Dependence of the mean nearest-neighbour distance of MgCr2O4 (I4_1/amd) on biaxial strain in the (001) plane

For MgCr2O4 (I4_1/amd), the biaxial strain in the (001) plane is varied until the mean nearest-neighbour distance is within 0.001 Å of 1.958 Å. All runs use PBEsol in VASP. The permitted settings are -3.6, -2.4, -1.2 and 0 %. No other values can be requested.

Run 1: 0 %, result 1.965 Å.

-1.2 % is chosen next. The value so far is too high, and stretching a crystal usually moves its atoms apart. The run with -1.2 % gives 1.958 Å.

This value meets the target within the tolerance, and the search is finished after two runs.